Among 14 crystals of four elements, one with a Debye temperature of 113.47 K, within 20.00 K, was searched for by calculating candidates one by one with PBEsol in VASP. As a starting point, the following table gives the volume per atom of each candidate from earlier calculations.

| candidate | structure | volume per atom (Å³) |
|---|---|---|
| CsTiTlH6 | P3m1 | 14.679 |
| Al2Au2SeS3 | C2 | 20.840 |
| LaAl2BiO6 | Fm-3m | 10.656 |
| K2InAgCl6 | Fm-3m | 27.032 |
| Al3B2As3P2 | R3m | 18.128 |
| YScAlN3 | P2/m | 11.373 |
| Mg2HgTe2Se | P3m1 | 31.290 |
| LuTa2InO8 | P2 | 12.265 |
| Li3NbTe3S | R3m | 32.099 |
| In3SbAsP | P3m1 | 29.317 |
| Cu2HgGeTe4 | I-42m | 28.020 |
| Sr2SiGeO6 | P4/mmm | 10.394 |
| MgSnSeC | R3m | 21.605 |
| ZnCdCu2O4 | P4/mmm | 10.444 |

Guided by earlier results for crystals of four elements, candidates were chosen on the basis that a larger volume per atom mostly goes with a lower Debye temperature among them. With Mg2HgTe2Se as the first candidate, the Debye temperature is 168.43 K. With the value above the target, we turned to Li3NbTe3S, whose volume per atom is larger at 32.099 Å³, giving 120.81 K. This value for Li3NbTe3S, 120.81 K, meets the target, completing the search.